For CaV2O6 (C2/m), the question is which thickness of a film with (110) faces gives a surface energy of 0.422 J/m² within 0.005 J/m². It is answered with PBE calculations, run in GPAW. Calculations can be run only at the settings 3.5, 6.9, 10.4 and 13.8 Å, so the answer has to be taken from among these values.

Starting at 13.8 Å, the calculation gives 0.434 J/m². The first run used a setting at one end of the available range, and its result was too high. Only settings on one side of it remain, so the next run uses 6.9 Å, which gives 0.375 J/m². With the target between the results at 6.9 Å and 13.8 Å, the next setting is 10.4 Å, inside that range. The result is 0.422 J/m². This meets the target of 0.422 J/m² within the tolerance, and no further runs are needed.